At which biaxial strain in the (100) plane does the density of Ag5Cl4F (I4/mmm) reach 5.61 g/cm³, within 0.01 g/cm³? We answer this with PET-OMAD-S calculations in UPET 0.3.1. The choice of settings is limited to 0, +1, +2 and +3 %.

The search begins at 0 %, with a result of 5.70 g/cm³. The value so far is too high. Since stretching a crystal usually lowers its density, the next run uses +2 %. It gives 5.64 g/cm³.

A straight line through the last two points hits the target at about +3.0 %. At +3 %, the closest available, we obtain 5.61 g/cm³. The deviation from the target of 5.61 g/cm³ is within the tolerance, so no further runs are needed.